At what isotropic strain does the width of the top valence band of KTaO3 (cubic perovskite) come to 1.11 eV, within 0.01 eV? This is settled by calculations with LDA in the unnamed code. Runs could be performed at -3, -2.4, -1.8, -0.6 and 0 % and at no other settings.

A first calculation at -1.8 % gives 1.16 eV.

This is too high, and a single run does not show which way to go, so a second run is made at -3 %. It gives 1.19 eV.

A straight line through the last two runs reaches the target at about +0.20 %. The nearest available setting, 0 %, gives 1.09 eV.

A linear estimate from the last two runs puts the target near -0.60 %. The closest setting available is -0.6 %, which gives 1.11 eV.

The search thus ends after four runs, the target of 1.11 eV being met within the tolerance.